**Finding a crystal with a target bulk modulus among crystals of space group R-3m**

Which of 16 crystals of space group R-3m has a bulk modulus of 54.0 GPa, within 7.0 GPa? We calculate the bulk modulus of one candidate at a time with SevenNet-l3i5 in SevenNet. The following table collects the mean nearest-neighbour distance of each candidate, as known from earlier calculations.

| candidate | mean nearest-neighbour distance (Å) |
|---|---|
| ZrHf3Ni7Ge6 | 2.51 |
| TiSiO4 | 1.70 |
| LaLu3Zr4O14 | 2.15 |
| RbBiF4 | 2.42 |
| AlAgTe2 | 2.90 |
| GaInSb2 | 2.94 |
| LiAlO2 | 1.98 |
| NaTaAs2 | 2.75 |
| Al2BiP | 2.68 |
| Ta2BP | 2.35 |
| Mg4Zn3O7 | 2.14 |
| TiSnC2 | 2.26 |
| Hf2Ta3C5 | 2.26 |
| YSc2GaN4 | 2.27 |
| Cs2LiLuCl6 | 2.81 |
| NiIrSi4 | 2.38 |

Earlier data on crystals of space group R-3m suggest that the mean nearest-neighbour distance and the bulk modulus move apart: a larger mean nearest-neighbour distance mostly comes with a lower bulk modulus. The choice of candidates follows this.

The first candidate is ZrHf3Ni7Ge6, and its bulk modulus comes out at 165.8 GPa.

Too high. We turn to GaInSb2, whose mean nearest-neighbour distance is larger at 2.94 Å, and obtain 48.5 GPa.

GaInSb2 meets the target with 48.5 GPa, after two runs.